For MoSi2 (I4/mmm), the mean nearest-neighbour distance should reach 2.563 Å, within 0.002 Å. The pressure needed is found with PET-OMAD-S in UPET. Calculations are available only at 0, 5, 10 and 15 GPa.

At 5 GPa, the first run gives 2.575 Å.

10 GPa comes next and gives 2.562 Å. It was chosen because the value so far is too high and pressure usually brings the atoms closer together. The result is within the tolerance, and no further run is needed.